A search of crystals that contain indium for a target effective hole mass

Our question is which of 11 crystals that contain indium has an effective hole mass equal to 1.13 mₑ, within a tolerance of 0.06 mₑ. We answer it by calculating one candidate at a time, with PBE in GPAW.

The table below lists the minimum direct gap of each candidate, as known from earlier calculations.

```
candidate   structure  minimum direct gap (eV)
AlIn5P6            Pm                     0.77
Al3In2P5          R3m                     1.62
Al2InSbAs2      I-4m2                     0.54
Mn2InCuTe4      I-42m                     0.90
Y3Sc2InN6        P3m1                     1.06
NaInGeF6        F-43m                     4.00
Al3InAs2P2       Pmm2                     1.35
InAlSb2         P-4m2                     0.33
ScInSe3            Cm                     0.57
La2InBiO6       P-6m2                     2.65
Na2In2S3         C2/m                     1.36
```

Earlier results for crystals that contain indium show that those with a larger minimum direct gap mostly have a larger effective hole mass. We use this trend to guide our choice. Our starting candidate is ScInSe3, whose effective hole mass is found to be 0.44 mₑ. The result lies below the target. We therefore turn to Al3In2P5, which has a larger minimum direct gap of 1.62 eV, and obtain 0.28 mₑ. Here the rule of thumb fails: the result for Al3In2P5 is further from the target. The minimum direct gap is a useful guide, but not a complete one. We are below the target, so we look for a larger minimum direct gap. The choice falls on La2InBiO6, with 2.65 eV, which gives 1.14 mₑ. With this result we have found the crystal we were looking for, and no further candidates need to be examined.